Which of 11 crystals with the rock-salt structure that contain selenium has a lattice parameter a of 6.02 Å, within 0.03 Å? The lattice parameter a is calculated with SCAN in VASP 6.6.1, one candidate at a time. The following table gives the known mean atomic mass of each candidate.

\begin{tabular}{lr}
\hline
candidate & mean atomic mass (u) \\
\hline
SnSe & 98.84 \\
ZnSe & 72.18 \\
LaSe & 108.94 \\
CaSe & 59.52 \\
MgSe & 51.64 \\
CdSe & 95.69 \\
GeSe & 75.80 \\
InSe & 96.90 \\
YSe & 83.94 \\
PbSe & 143.09 \\
SrSe & 83.30 \\
\hline
\end{tabular}

Among crystals with the rock-salt structure that contain selenium, a higher mean atomic mass mostly goes with a larger lattice parameter a, according to earlier results. This helps us choose the next candidate.

We start with ZnSe. The calculation gives 5.31 Å. The value falls short, which points to a crystal with a higher mean atomic mass. For PbSe (mean atomic mass 143.09 u) the calculation yields 6.15 Å. Too high. We therefore choose LaSe, whose mean atomic mass is lower (108.94 u), and find 6.10 Å. This is too high, so we turn to a crystal with a lower mean atomic mass: InSe, with 96.90 u. It gives 5.86 Å. Drawing a straight line through the last two points, we expect the target near a mean atomic mass of 104.93 u. The closest remaining candidate is SnSe, at 98.84 u, which yields 6.00 Å. This crystal meets the requirement, and we stop here after five runs.